**A search of crystals of space group Cm for a specified band gap**

From 10 crystals of space group Cm, a crystal is to be identified whose band gap is 3.168 eV, within 0.090 eV. The band gap is obtained one candidate at a time from G0W0@r2SCAN calculations in VASP. Prior to the calculations, each crystal structure had been relaxed with r2SCAN.

For each candidate, the already known mean atomic mass is listed below.

```
candidate    mean atomic mass (u)
LaSc3Bi2O9                  55.72
Zn5Te4Se                    91.63
Ga2AsP                      61.34
Zn2AlAgSe3S                 66.82
GaIn2AsP2                   72.71
Al6Sb3As2P                  59.00
Cd3HgSe4                   106.71
B2SbAs                      54.58
CaMg3Se4                    53.61
HgCdSe2                    117.74
```

The choice is guided by earlier results for crystals of space group Cm: where the mean atomic mass is higher, the band gap mostly takes a smaller value.

The first crystal calculated is Cd3HgSe4, with a result of 0.975 eV. The value is too low. Taking Ga2AsP next, whose mean atomic mass is 61.34 u and thus lower, gives 2.004 eV. Since the value is too low, a candidate with a lower mean atomic mass is chosen, namely CaMg3Se4 (53.61 u). The calculation gives 4.281 eV. A straight line through the last two results puts the target at a mean atomic mass of about 57.39 u. Of the crystals left, Al6Sb3As2P comes nearest, with 59.00 u. It gives 1.508 eV. The last two results, joined by a straight line, point to a mean atomic mass of about 55.77 u. The nearest candidate left is LaSc3Bi2O9 (55.72 u), which gives 3.200 eV. This crystal therefore satisfies the condition, and the search ends after five runs.